The pressure is sought at which Y2Br3N (Ibam) has a band gap of 2.769 eV, within 0.005 eV, using calculations with PBEsol in CP2K. Before these calculations, the structures were relaxed with r2SCAN. No settings other than 0, 1.5, 3 and 4.5 GPa were accessible to the calculations.

The first run, at 1.5 GPa, gives 2.736 eV. This is too low, and a single run does not show which way to go, so a second run is made at 3 GPa. It gives 2.766 eV. The result meets the target of 2.769 eV within the tolerance, so the search stops here.